We seek the share of Te replaced by Se at which ZnCd3Te3S (Amm2) attains a lattice parameter c of 12.16 Å, within 0.03 Å, using B3PW91 calculations in VASP. Calculations are, however, available only at 0, 33.3, 66.7 and 100 %, so the answer must be drawn from these settings alone.

Starting at 33.3 %, one obtains 12.38 Å. The result lies above the target, but one run cannot indicate the direction to move. A second run at 100 % gives 11.98 Å. A straight line through the last two runs reaches the target at about 70 %. The nearest available setting is 66.7 %, which gives 12.16 Å. This falls within the tolerance, and the search concludes after three runs.